**Matching a required band gap within a set of crystals of space group R3m that contain carbon**

For 10 crystals of space group R3m that contain carbon, the band gap is calculated with optB88-vdW in SIESTA 5.4.2, candidate by candidate, until one reaches 0.6 eV within 0.1 eV.

Values of the mean nearest-neighbour distance, known from earlier calculations, are available for every candidate:

```
candidate   mean nearest-neighbour distance (Å)
TiSiC2                                   1.9553
SiSnC2                                   1.9794
NbC                                      2.1007
GeSiC2                                   1.9306
Si4Ge2PbC3                               2.1318
TaSi4Ge2C3                               2.1104
TaC                                      2.0961
Si2Ge3C3                                 2.0534
SiPbC2                                   1.9997
Si4Ge2SnC3                               2.1174
```

The choice of candidate follows a trend from earlier results for crystals of space group R3m that contain carbon: where the mean nearest-neighbour distance is larger, the band gap is mostly smaller.

1. For Si2Ge3C3, the first candidate, the result is 0.2 eV.
2. The result lies below the target. Next is SiPbC2, whose mean nearest-neighbour distance of 1.9997 Å is smaller, and the calculation gives 0.5 eV.

The result is close enough to the target, and the search stops at this crystal.